**Volume per atom of Ga3B3P2N4 (P3m1) as a function of pressure**

For Ga3B3P2N4 (P3m1), which pressure gives a volume per atom of 11.06 Å³? Within 0.06 Å³ is close enough. Calculations with rev-vdW-DF2 in VASP will tell. Runs are only possible at 0, 1.5, 3, 4.5 and 6 GPa.

Run one, at 0 GPa, returns 11.97 Å³. The current value is too high. It is known that pressure lowers the volume per atom. This points towards 1.5 GPa, which gives 11.56 Å³. A straight line through the last two runs reaches the target at about 3.3 GPa. The nearest setting available is 3 GPa. It gives 11.28 Å³. A linear estimate from the last two points puts the target near 4.2 GPa. We run at 4.5 GPa, the closest setting on offer, and get 11.03 Å³. The target is met, so the search finishes.